Using HSE06@PBE in GPAW 26.7.0, I look for the strain along [100] under uniaxial stress at which Sn4SeS7 (Pm) reaches a minimum direct gap of 1.530 eV, within 0.010 eV. All calculations start from structures relaxed with PBE+D3(BJ). I can run calculations only at the following settings: -3, -1.5, 0, +1.5 and +3 %.

My first run is at 0 %. It gives 1.558 eV. This is too high. A single run does not tell me the direction, so I add a run at +1.5 % and get 1.613 eV.

Since the last step went the wrong way, the next run is at -3 %. The result is 1.374 eV. Runs at -3 % and 0 % enclose the target, so I go to -1.5 %. It gives 1.497 eV. I found no setting that works. The target of 1.530 eV lies between the results for -1.5 % and 0 %, which are neighbours in the list, yet both miss the tolerance. Closest: 0 %, with 1.558 eV. Linear interpolation puts the target near -0.7 %.

The table below lists every run described above, in the order I made them.

```
strain (%)  minimum direct gap (eV)
0                             1.558
1.5                           1.613
-3                            1.374
-1.5                          1.497
```